Aim: find the pressure at which BN (P-6m2) has a minimum direct gap of 4.35 eV, within 0.01 eV. Calculations with rev-vdW-DF2 in Quantum ESPRESSO 7.5. Settings that can be run are limited to 0, 1.5, 3 and 6 GPa.

At 0 GPa the first run gives 4.40 eV.
The starting setting was the end of the available range, and its value was too high. The search can move in one direction only. Next: 3 GPa, giving 4.30 eV.
From a linear estimate through the last two points, the target lies at about 1.5 GPa. The nearest setting available is 1.5 GPa, which gives 4.35 eV.
The target was 4.35 eV, and this result is within tolerance. Done.

All runs described above are listed below in the order they were made.

| pressure (GPa) | minimum direct gap (eV) |
|---|---|
| 0 | 4.40 |
| 3 | 4.30 |
| 1.5 | 4.35 |